### Screening point defects in crystals that contain magnesium for one particular maximum gap near the Fermi level

Which of 10 point defects in crystals that contain magnesium has a maximum gap near the Fermi level of 1.6 eV, within 0.1 eV? The maximum gap near the Fermi level is calculated with PBE in SIESTA, one candidate at a time.

Each candidate's change in volume per atom is already known from past calculations. The table gathers them in one place.

```
candidate   crystal structure    defect  change in volume (%)
SrMg2Bi2                P-3m1  16.7% Sn                 -0.66
Mg2Zn3CdS6               P3m1   16.7% P                  0.37
MgZn4Se2S3                R3m  11.1% Cl                  2.86
MgZn3O4                  P3m1  8.33% In                  2.97
Ba4MgZnAs4               I222    25% Cs                  3.70
NaLaMg4Bi4               P2/m  12.5% Te                 -0.24
MgZnSe2                P6_3mc    25% Cu                 -0.99
MgCd4Se4S                Imm2  12.5% As                 -0.14
BaMg2Bi2                P-3m1  16.7% Sn                 -0.63
KMgF3        cubic perovskite    25% Bi                 13.55
```

Past calculations on point defects in crystals that contain magnesium point to a trend. A larger change in volume per atom mostly comes with a larger maximum gap near the Fermi level. This guides the choice of candidates.

First up is BaMg2Bi2 with 16.7% Sn, with a result of 0.5 eV. The result falls short. We turn to a crystal with a larger change in volume per atom: Ba4MgZnAs4 with 25% Cs, at 3.70 %. Its result is 1.3 eV. This is below the target. A candidate with a larger change in volume per atom should help, and KMgF3 with 25% Bi has one, at 13.55 %. Its result is 3.7 eV. The search ends here without a match. Judging by the results so far and the rule that guided the search, the wanted crystal should have a change in volume per atom between 3.70 % and 13.55 %. None of the untried candidates falls in that range. The closest result came from Ba4MgZnAs4 with 25% Cs, with 1.3 eV.